# The heat capacity at 300 K of BP (zinc blende) as a function of share of B replaced by Al, with a search for a target value

Here I determine, with PBEsol calculations in Quantum ESPRESSO, the share of B replaced by Al at which BP (zinc blende) has a heat capacity at 300 K of 17.17 J/(K·mol of atoms) within 0.30 J/(K·mol of atoms). I could only run the calculations at 0, 33.3, 66.7 and 100 %.

My first run is at 100 % and yields 20.65 J/(K·mol of atoms).

At the extreme setting used first, the computed value is too high. The remaining settings lie on a single side, and 33.3 % is taken next. It gives 17.34 J/(K·mol of atoms). This result is within the tolerance, which ends the search after two runs.